The question is which share of P replaced by N brings the lattice parameter a of BP (zinc blende) to 3.64 Å within 0.05 Å. I calculate this with PBEsol in Quantum ESPRESSO 7.5. I can give results for 0, 25, 50, 75 and 100 % only, since these are the settings at which runs are possible.

My first run is at 75 % and yields 3.88 Å.

Too high so far. Since a single run does not fix the direction, I run at 25 % as well and get 4.31 Å.

That moved away from the target, so the next run is at 100 %, on the other side, with 3.61 Å.

That is close enough to the target of 3.64 Å, and the search ends here.

Exactly 3.64 Å would correspond to about 97.2 %, interpolated between the runs.

The table below lists all runs described above, in the order I made them.

| share replaced (%) | a (Å) |
|---|---|
| 75 | 3.88 |
| 25 | 4.31 |
| 100 | 3.61 |